Finding the share of In replaced by Al at which InP (zinc blende) reaches a given bulk modulus

Using PBEsol in Quantum ESPRESSO, we search for the share of In replaced by Al at which the bulk modulus of InP (zinc blende) lies within 1 GPa of 87 GPa. In this exercise the calculations can be carried out only at the settings 0, 25, 50, 75 and 100 %, so the answer must be chosen from among these values.

A first calculation at 75 % yields 82 GPa. The result falls short of the target. To learn which way to go, we add a run at 50 %, which yields 77 GPa. Drawing a straight line through the last two results, we expect the target near 100 %. We therefore run at 100 %, the closest setting available, and obtain 87 GPa. Since this is close enough to the target of 87 GPa, no further runs are needed.